## Search among crystals that contain selenium for a given effective hole mass

The question is which of 13 crystals that contain selenium reaches an effective hole mass of 1.825 mₑ, with a tolerance of 0.030 mₑ. Candidates are calculated individually with PBE in VASP.

The table lists the minimum direct gap of each candidate, taken from earlier calculations.

```
candidate          minimum direct gap (eV)
MgCd3SeS3 (R3m)                       0.97
SnPb4SeS4 (I4mm)                      0.38
Zn4CdSe5 (I-4m2)                      0.93
CdPb4Te4Se (R3m)                      0.85
Zn2Pb2Se3S (Pm)                       0.60
MgZnSe2 (Pmc2_1)                      1.79
Cd8Te3Se2S3 (Pm)                      0.38
Sr3Se2S (P-6m2)                       2.65
CaSeO3 (Pnma)                         4.34
LuYSe2F2 (R-3m)                       2.78
Mg8Te3Se4S (P3m1)                     1.53
SrZrAg2Se4 (Cmm2)                     1.17
Sr2Zr2Se5O (Amm2)                     0.39
```

For crystals that contain selenium, earlier results link a larger minimum direct gap with a larger effective hole mass in most cases. Candidates are picked on that basis.

The first candidate is Cd8Te3Se2S3, with an effective hole mass of 0.158 mₑ. The value falls short of the target, so the search moves to a larger minimum direct gap. CaSeO3, at 4.34 eV, gives 1.832 mₑ. This crystal meets the target, which ends the search.